### Finding among crystals with the Heusler structure that contain tin a crystal with a given elastic constant C12

To find which of 8 crystals with the Heusler structure that contain tin reaches an elastic constant C12 of 121.5 GPa within 2.0 GPa, the candidates are calculated in turn with PET-OMAD-S in UPET 0.3.1. Previous calculations have determined the mean nearest-neighbour distance of each candidate. These values are collected in the table below.

| candidate | mean nearest-neighbour distance (Å) |
|---|---|
| YAu2Sn | 2.9988 |
| YPd2Sn | 2.8968 |
| TiNi2Sn | 2.6147 |
| YAg2Sn | 2.9911 |
| Li2AgSn | 2.7727 |
| YCu2Sn | 2.8312 |
| LiNi2Sn | 2.5617 |
| HfNi2Sn | 2.6855 |

The choice of candidates is guided by earlier results for crystals with the Heusler structure that contain tin: there, a larger mean nearest-neighbour distance mostly comes with a lower elastic constant C12. The first candidate is YAg2Sn, with a calculated elastic constant C12 of 77.7 GPa. To bring the value up, the next candidate should have a smaller mean nearest-neighbour distance. The choice is Li2AgSn, at 2.7727 Å, which gives 43.3 GPa. The result for Li2AgSn moved away from the target, against the rule of thumb, so the mean nearest-neighbour distance is not all that decides the outcome. The search continues. Because the value is too low, the search turns to LiNi2Sn, which has a smaller mean nearest-neighbour distance (2.5617 Å). The calculation gives 122.3 GPa. This crystal is the one that was looked for, so the search ends here.